To settle which pressure yields a density of 5.33 g/cm³ for SrTiO3 (cubic perovskite), within 0.01 g/cm³, a series of PET-MAD-S 1.6+D3(BJ) calculations was run in UPET. Because runs can only be performed at 0, 2, 4 and 6 GPa, the question comes down to choosing among these settings.

A first calculation at 0 GPa yields 5.16 g/cm³.
It is known that pressure raises the density. Since the value found so far is too low, the search shifts accordingly to 2 GPa, where the result is 5.22 g/cm³.
On a linear estimate, the target lies at about 5.7 GPa. The nearest setting that can be used is 6 GPa, and it gives 5.33 g/cm³.
The result sits close enough to the target to count as a hit, and the search finishes after three runs.

Gathered in one place, the runs look like this, listed from first to last.

| pressure (GPa) | density (g/cm³) |
|---|---|
| 0 | 5.16 |
| 2 | 5.22 |
| 6 | 5.33 |